Finding the biaxial strain in the (001) plane that gives MnGe (P2_13) a chosen mean nearest-neighbour distance

In this example, the question is at which biaxial strain in the (001) plane the mean nearest-neighbour distance of MnGe (P2_13) reaches 2.4162 Å, within 0.0020 Å. To answer it, we run calculations with MACE-MPA-0 in MACE. For this question, the allowed settings are -1.5, -0.75, 0, +0.75 and +1.5 %. A run at any other setting is not possible.

As a first run, we take -1.5 %. This gives 2.4014 Å.
So far the value is too low. Since stretching a crystal usually moves its atoms apart, the next setting should lie on the side this points to, so we try 0 %. It gives 2.4173 Å.
Since this lies within the tolerance, no further runs are needed.